**Search over pressure for a target volume per atom in Ce2YScO6 (P3m1)**

At which pressure does the volume per atom of Ce2YScO6 (P3m1) come to 13.20 Å³, within 0.04 Å³? We answer this with CHGNet 0.3.0 runs in the chgnet package. We can run the calculations only at 0, 2, 4, 6 and 8 GPa.

The run at 4 GPa gives 13.59 Å³.
The value so far is too high. Since pressure lowers the volume per atom, the next run moves to 6 GPa, which gives 13.38 Å³.
A straight line through the last two runs reaches the target at about 7.7 GPa. The nearest available setting is 8 GPa, and it gives 13.21 Å³.
This is within the tolerance, so the search stops here.